# Finding the thickness of a film with (10-10) faces that gives CuCl (wurtzite) the electron affinity we want

The question here is simple: which thickness of a film with (10-10) faces gives CuCl (wurtzite) an electron affinity of 4.15 eV, to within 0.01 eV? We answer it step by step with PBE calculations in Quantum ESPRESSO. Each calculation has to use one of the settings listed here: 6.6, 10, 13.3 and 16.6 Å.

Our first calculation is at 13.3 Å. The result is 4.21 eV.

That is too high, and a single run cannot tell us which way to go, so we make a second run at 16.6 Å. It gives 4.24 eV.

That was the wrong direction, so the next run is at 6.6 Å, on the opposite side. The result is 3.99 eV.

With the target bracketed by 6.6 Å and 13.3 Å, the next setting is 10 Å, which gives 4.15 eV.

That is close enough to the target of 4.15 eV, and we can stop.

Here, in order, is the full list of runs that we have just worked through.

| thickness (Å) | electron affinity (eV) |
|---|---|
| 13.3 | 4.21 |
| 16.6 | 4.24 |
| 6.6 | 3.99 |
| 10 | 4.15 |